The question is which pressure gives Zr3Hf2O10 (R-3m) a density of 8.26 g/cm³, with a tolerance of 0.02 g/cm³. SevenNet-0+D3(BJ) calculations in SevenNet settle it. The available settings are 0, 2.5, 5, 7.5 and 10 GPa. No other setting can be run.

First, 0 GPa: the run gives 7.95 g/cm³.
It is known that pressure raises the density. Because the current value is too low, the next run used 2.5 GPa and obtained 8.04 g/cm³.
By a straight line through the last two runs, the target lies at about 8.6 GPa. Taking the nearest setting, 7.5 GPa, the result is 8.20 g/cm³.
The last two runs, joined by a straight line, point to about 9.4 GPa. At 10 GPa, the nearest available setting, the result is 8.27 g/cm³.
Since the result is within the tolerance, the search ends.